YSc2InN4 (I4/mmm): thickness of a film with (100) faces required for a given electron affinity

Task: find the thickness of a film with (100) faces at which the electron affinity of YSc2InN4 (I4/mmm) reaches 2.812 eV, within 0.003 eV. Calculations use PBEsol in GPAW 26.7.0. Only 4.6, 7, 9.3 and 11.6 Å are available as settings for the runs.

The first run, at 7 Å, gives 2.805 eV.

The value falls short of the target. To establish which way to go, a run at 11.6 Å follows. It gives 2.912 eV.

With the target bracketed by 7 Å and 11.6 Å, the intermediate setting 9.3 Å is chosen. It gives 2.813 eV.

This is within tolerance of the target, and the search ends.